Searching crystals that contain magnesium for a given band gap

The task is to find, among 14 crystals that contain magnesium, one with a band gap of 3.577 eV ± 0.200 eV. The candidates are calculated one after another with r2SCAN in VASP. The structures were not relaxed with the method used here but were obtained earlier with PBEsol. The search is guided by the mean atomic mass, which is known for all candidates:

```
candidate           mean atomic mass (u)
Mg3ZnO4 (Cm)                          25
MgSO4 (Cmcm)                          20
MgMoO4 (Cmcm)                         31
Mg2In2HgPb (Pm)                      114
LaMg2Ni (Cmcm)                        62
Mg2GaIn2Hg (Pm)                       91
Mg3ZnO4 (R-3m)                        25
MgZn2CdSe4 (Cm)                       73
Mg2BiSbN4 (I-4m2)                     54
Mg2GaNi3 (R-3m)                       49
MgTa2O6 (P4_2/mnm)                    54
MgZn4S5 (R3m)                         45
Mg2ZnS3 (I-4m2)                       35
Mg2ZnCdTe4 (Cm)                       92
```

For crystals that contain magnesium, earlier results suggest that a higher mean atomic mass usually comes with a smaller band gap, so the choice follows that trend.

The first candidate is MgMoO4. Its band gap comes out as 4.282 eV. A candidate with a higher mean atomic mass should bring the value down. The next one is MgZn4S5, whose mean atomic mass is 45 u, and it gives 2.885 eV. From a linear estimate, the target corresponds to a mean atomic mass of roughly 38 u. We therefore calculate Mg2ZnS3, whose mean atomic mass of 35 u is nearest to this, and obtain 3.520 eV. This crystal is the one sought, and the search ends.